Which of 10 crystals of three elements has a density of 4.43 g/cm³, within 0.10 g/cm³? To answer this, PET-OMAD-S calculations in UPET 0.3.1 were run for one candidate at a time. The table below gives the known mean atomic mass of every candidate.

| candidate | mean atomic mass (u) |
|---|---|
| NaInO (P4/mmm) | 51 |
| NaLi3I4 (Pm-3m) | 69 |
| Cs2PdC2 (P-3m1) | 79 |
| Tl2BrCl (Imma) | 131 |
| LiHfGa (P-6m2) | 85 |
| GaInSb2 (Pmn2_1) | 107 |
| Al3PN2 (Cmc2_1) | 23 |
| YHO2 (Pmn2_1) | 30 |
| Sn4SbAs3 (Pm-3m) | 103 |
| Ti3GaC2 (P6_3/mmc) | 40 |

The search drew on earlier results for crystals of three elements, in which a higher mean atomic mass mostly coincided with a higher density.

The first calculation, for NaInO, returned 5.09 g/cm³. Since the value exceeded the target, Ti3GaC2 was chosen for its lower mean atomic mass of 40 u. Its result was 5.38 g/cm³. For Ti3GaC2, the value went the wrong way despite the rule of thumb. The mean atomic mass alone did not decide the outcome, and the search went on. Since the value exceeded the target, Al3PN2 was chosen for its lower mean atomic mass of 23 u. Its result was 2.98 g/cm³. A straight line through the last two results put the target at a mean atomic mass of about 33 u. Of the remaining candidates, YHO2 came nearest (30 u) and gave 4.50 g/cm³. With this result inside the tolerance, the crystal was identified and no further candidates were examined. The search used four runs.